This section looks for the biaxial strain in the (010) plane that gives Cs2Pb2IBr5 (Cmmm) a mean nearest-neighbour distance of 3.061 Å, within 0.002 Å. All runs use LDA in CP2K 2026.2. Calculations are available only at -0.8, 0, +0.8 and +1.6 %.

Run 1 is at +1.6 % and gives 3.097 Å. A result that is too high calls for a change of setting. The change is chosen because stretching a crystal usually moves its atoms apart. +0.8 % is taken next. It yields 3.089 Å. The last step went the right way but not far enough. The next run is at 0 %, further on. It gives 3.076 Å. By a straight line through the last two results, the target lies at about -0.92 %. Of the available settings, -0.8 % is nearest. It yields 3.061 Å. The tolerance is met. The search took four runs in total.

Below, each run appears as one row. The rows follow the order in which the runs were made.

| strain (%) | mean nearest-neighbour distance (Å) |
|---|---|
| 1.6 | 3.097 |
| 0.8 | 3.089 |
| 0 | 3.076 |
| -0.8 | 3.061 |